**Which of the crystals of space group P4/mmm has the desired volume per atom**

Among 13 crystals of space group P4/mmm, the task is to identify a crystal whose volume per atom equals 16.79 Å³ within 0.30 Å³. Each candidate in turn is calculated with PBE in Quantum ESPRESSO.

The mean atomic mass of every candidate is already known and is listed in the following table.

```
candidate,mean atomic mass (u)
Ti4CN3,31
LuAl2BiO6,53
KLaNb2O6,46
FeNi,57
LuBi2ClO4,87
LiZr2AlO6,31
Li2PbPN,53
Sr2FePtO6,52
GaSb,96
Ba2TiSnO6,54
MnAl2Co,42
LaFeSO2,52
BaSrNb2O6,51
```

Earlier results for crystals of space group P4/mmm indicate that a higher mean atomic mass mostly goes together with a larger volume per atom. The choice of candidates was based on this. The first candidate is GaSb, and its volume per atom comes out as 24.51 Å³. Since the result lies above the target, the next candidate should have a lower mean atomic mass. This is FeNi, with 57 u, and its calculation gives 11.36 Å³. As this is below the target, the next candidate is LuBi2ClO4, whose mean atomic mass of 87 u is higher. Its calculation yields 16.77 Å³. This crystal is therefore the one that was sought, found after three runs.